**Finding a target density of states near the Fermi level among crystals that contain niobium**

Question: which of 9 crystals that contain niobium has a density of states near the Fermi level of 0.98 states/eV per atom, within 0.02 states/eV per atom? Method: MS2 in VASP, one candidate per run. For each candidate, the volume per atom is known from earlier calculations. The values follow.

```
candidate         structure  volume per atom (Å³)
TiNbGeC                 R3m                13.829
HfTaNbN3               P3m1                10.941
NbS               NiAs type                15.668
Nb4N2O                P-6m2                12.551
BaNbO3     cubic perovskite                13.984
NbAl3Ni2             P4/mmm                13.281
Nb3Si            Cu3Au type                16.549
NbC               NiAs type                11.327
Nb3Sn            Cu3Au type                18.623
```

Earlier data on crystals that contain niobium link the volume per atom to the density of states near the Fermi level. A larger volume per atom there mostly means a higher density of states near the Fermi level. This directs the search.

The first run is for NbS. Its density of states near the Fermi level is 0.67 states/eV per atom. Too low. Nb3Sn is chosen next for its larger volume per atom of 18.623 Å³. The result is 0.98 states/eV per atom. This crystal is the one sought. The search ends.